### Screening crystals of three elements for a given maximum zone-centre phonon frequency without LO shift

Here is how I searched 14 crystals of three elements for a maximum zone-centre phonon frequency without LO shift of 342 cm⁻¹, to within 20 cm⁻¹. Each candidate was calculated separately with PBEsol in VASP. Here is the volume per atom for each candidate, taken from earlier calculations:

| candidate | structure | volume per atom (Å³) |
|---|---|---|
| NaNbO2 | P6_3/mmc | 10.8 |
| NbNi2Si2 | I4/mmm | 12.7 |
| Cu2ICl | P3m1 | 22.5 |
| ZnSnSe2 | P-4m2 | 28.8 |
| Mg2CdAg | Heusler | 18.9 |
| Al4Sb3As | I-42m | 27.6 |
| Sc5AlN6 | P4/mmm | 10.8 |
| MgCuO2 | R3m | 11.5 |
| Mg3ZnO4 | P4/mmm | 9.4 |
| Ga3SbP4 | I-42m | 22.2 |
| W2SiB | P-6m2 | 12.9 |
| ZrWTe8 | P422 | 28.9 |
| Ca2SiO4 | I4/mmm | 10.6 |
| Ag2WO4 | spinel | 14.2 |

I chose with one rule in mind: for crystals of three elements, earlier results show the volume per atom and the maximum zone-centre phonon frequency without LO shift mostly move in opposite directions, so a larger volume per atom points to a lower maximum zone-centre phonon frequency without LO shift.

1. I started with Mg3ZnO4, whose maximum zone-centre phonon frequency without LO shift came out at 602 cm⁻¹.
2. Too high. Next I took Ag2WO4, whose volume per atom is larger (14.2 Å³), and got 879 cm⁻¹.
3. The result for Ag2WO4 moved away from the target, against the rule of thumb, so the volume per atom clearly isn't all that counts. I carried on with the search. Since the value was too high, the next candidate needed a larger volume per atom. ZrWTe8, at 28.9 Å³, was run and gave 208 cm⁻¹.
4. The last two points, on a straight line, suggest a volume per atom of about 26.0 Å³. Among those left, Al4Sb3As is nearest with 27.6 Å³. It came out at 347 cm⁻¹.

That makes this the crystal I was after, matching 342 cm⁻¹ closely enough.